Target: a mean nearest-neighbour distance of 2.8944 Å for Ca3SbP (Pmm2), within 0.0010 Å. Parameter: biaxial strain in the (010) plane. Method: PBEsol in VASP. Calculations are available only at the following settings: -2.25, -1.5, -0.75 and 0 %.

The search starts at 0 %, with a result of 2.9017 Å.

The current result is too high. Since stretching a crystal usually moves its atoms apart, the next run uses -0.75 %, on the side this indicates. It gives 2.8939 Å.

The result is within the tolerance, so no further runs are needed. Total: two runs.